# Searching crystals that contain magnesium for a given density

To find which of 10 crystals that contain magnesium reaches a density of 3.66 g/cm³ (within 0.09 g/cm³), I calculated candidates one after the other using MACE-MPA-0+D3(BJ) in MACE.

The table gives the mean atomic mass, known beforehand, for each candidate.

```
candidate	structure	mean atomic mass (u)
MgSiO3	R-3	20.1
MgZnTe2	P3m1	86.2
Mg3ZnSi4As8	P1	53.1
MgIn2SiO6	P-6m2	37.8
Mg2N2O7	C2/m	17.1
Mg4ZrGeO8	I-4	27.8
MgZn2CdO4	P3m1	41.4
MgSiN2	Pna2_1	20.1
MgZn2CdSe4	Pm	72.9
CaMg2Hg3O6	C2/m	65.5
```

To choose, I relied on what earlier results show for crystals that contain magnesium: where the mean atomic mass is higher, the density is mostly higher too. First up was MgSiN2, with a result of 3.15 g/cm³. To bring the value up, I chose Mg4ZrGeO8, with a higher mean atomic mass of 27.8 u, and it gave 3.50 g/cm³. Drawing a straight line through the last two points suggests a mean atomic mass of roughly 31.3 u. The closest remaining candidate is MgIn2SiO6, at 37.8 u, which gave 5.42 g/cm³. Unfortunately, the search ended without finding it. What the results and the search rule point to is a mean atomic mass between 27.8 u and 37.8 u, and there is no untested candidate left in that range. The closest value was that of Mg4ZrGeO8, at 3.50 g/cm³.